At what strain along [010] under uniaxial stress does the volume per atom of GaAlN2 (Pmc2_1) come to 10.85 Å³, within 0.01 Å³? To find out, calculations were run with PBEsol in SIESTA. Calculations are available only at the settings -3, -2, -1 and 0 %.

A first calculation at 0 % gives a value of 11.01 Å³.

The value so far is too high. Since stretching a crystal usually gives it more volume, the next run used -2 %, which gave 10.90 Å³.

The last two results, joined by a straight line, point to about -2.9 %. Since the nearest available setting is -3 %, the next run is made there. It gives 10.85 Å³.

This meets the target of 10.85 Å³ within the tolerance, and the search concludes after three runs.